### Target maximum zone-centre phonon frequency without LO shift for AlGa2B2N5 (Imm2) and the biaxial strain in the (001) plane that yields it

Target: a maximum zone-centre phonon frequency without LO shift of 989 cm⁻¹ for AlGa2B2N5 (Imm2), within 3 cm⁻¹. The biaxial strain in the (001) plane is varied. Runs use rVV10 in the unnamed plane-wave code. Runs are available only at -3.6, -2.4, -1.2 and 0 %.

Starting at 0 % gives 966 cm⁻¹. First run: extreme setting, value too low. Remaining settings lie on one side. Run at -2.4 % gives 1000 cm⁻¹. By a straight line through the last two results, the target lies near -1.6 %. So the next run is at -1.2 %. It gives 983 cm⁻¹. No available setting hits 989 cm⁻¹. Between -2.4 % and -1.2 % the result crosses the target, but both ends fall outside the tolerance. Nearest: -1.2 %, 983 cm⁻¹. Straight-line estimate: about -1.6 %.